Which biaxial strain in the (001) plane gives Ti2NbCo8Cu (Pmm2) a density of states near the Fermi level of 1.345 states/eV per atom, to within 0.004 states/eV per atom? Calculations with PBEsol in CP2K are used to find out. The geometries used here come from an earlier relaxation with r2SCAN. Consider only -2, -1, 0, +1 and +2 %, since runs at any other setting are not possible here.

Start with 0 %. The result is 1.378 states/eV per atom. This is too high. One run does not show which direction lowers the value, so a second run is made at -2 %. It gives 1.345 states/eV per atom. The tolerance is satisfied, and the search is complete.